At which share of Sb replaced by Ge does the lattice parameter a of GaSb (zinc blende) reach 6.1905 Å, to within 0.0050 Å? Calculations with MACE-MPA-0 in MACE 0.3.16 are used to find out. Calculations can be run only at the following settings: 0, 6.25, 12.5 and 25 %.

We begin at 6.25 %, which gives 6.1757 Å.
This is below the target. With only one result, the direction is not yet known, so a second run at 0 % is needed. It yields 6.2031 Å.
Since 0 % and 6.25 % are adjacent settings whose results lie on opposite sides of 6.1905 Å, and neither is close enough, no setting satisfies the tolerance. The best available is 0 %, which gives 6.2031 Å. Linear interpolation suggests the target would lie at about 2.9 %.